For NiPd (WC type), the mean nearest-neighbour distance depends on the biaxial strain in the (10-10) plane. We look for the setting that gives 2.598 Å, within 0.003 Å, using CHGNet 0.3.0 in the chgnet package. Runs can only be made at -1.5, -0.75, 0, +0.75 and +1.5 %.

We start at -0.75 %. The result is 2.605 Å.

Here the result is too high. Since stretching a crystal usually moves its atoms apart, we can tell where to look rather than guess. The next run uses -1.5 %, and it yields 2.589 Å. The settings -1.5 % and -0.75 % are neighbours, and the target of 2.598 Å lies between their results. Neither result is within the tolerance, though. The closest is -0.75 %, with 2.605 Å. A straight line between the two results reaches the target at about -1.08 %.